A target minimum direct gap among crystals that contain nitrogen

The aim is to find, among 8 crystals that contain nitrogen, a crystal whose minimum direct gap is 3.232 eV within 0.100 eV. Each candidate is calculated in turn with r2SCAN+rVV10 in the unnamed plane-wave code. Geometries come from a prior relaxation with rVV10. Known for all candidates is the mean atomic mass, listed here:

| candidate | structure | mean atomic mass (u) |
|---|---|---|
| AlB2N3 | C2/m | 15.10 |
| AlB2N3 | Amm2 | 15.10 |
| ScB2N3 | Amm2 | 18.10 |
| AlBN2 | Amm2 | 16.45 |
| InB2N3 | C2/m | 29.74 |
| AlB3N4 | R3m | 14.43 |
| AlBN2 | Cm | 16.45 |
| AlB3N4 | Imm2 | 14.43 |

Among crystals that contain nitrogen, a higher mean atomic mass mostly goes with a smaller minimum direct gap, according to earlier results. The choice of candidate follows this.

The first calculation, for AlBN2 (Amm2), gives 3.060 eV. The result is too low. Next is AlB2N3 (C2/m), whose mean atomic mass is lower at 15.10 u, and it gives 3.291 eV. Its result matches the target of 3.232 eV within the tolerance, and the search stops after two runs.